### Matching a wanted band gap within crystals of space group Cc

I searched 10 crystals of space group Cc for a band gap of 1.093 eV, allowing 0.100 eV either way, calculating one candidate at a time with PBEsol in VASP.

Earlier calculations give the formation energy for all candidates. I list them below.

| candidate | formation energy (eV/atom) |
|---|---|
| YSbSe3 | -0.9746 |
| Al2Ga2CO4 | -1.8795 |
| CdAgAsS3 | -0.2843 |
| Cu2GeS3 | -0.3675 |
| Cu2SiS3 | -0.4968 |
| LiSbSeS | -0.6876 |
| Mg2HfSiO6 | -3.0299 |
| AlGa2N3 | -0.9127 |
| MgCd3Te4 | -0.4844 |
| Cu2SnS3 | -0.3676 |

I chose candidates using a trend from earlier results for crystals of space group Cc. Within this group, a higher formation energy is mostly accompanied by a smaller band gap.

1. For the first candidate, Cu2GeS3, I obtained 0.173 eV.
2. To bring the value up, I turned to a crystal with a lower formation energy. That was AlGa2N3, at -0.9127 eV/atom, which gave 2.471 eV.
3. Following a straight line through the last two results leads to a formation energy of about -0.5858 eV/atom. I ran Cu2SiS3, the nearest remaining candidate at -0.4968 eV/atom, and obtained 1.227 eV.
4. From a linear estimate through the last two results, the target lies near a formation energy of -0.4520 eV/atom. The closest remaining candidate is MgCd3Te4, at -0.4844 eV/atom. It gave 1.057 eV.

This crystal is the one I was looking for, so the search ends here.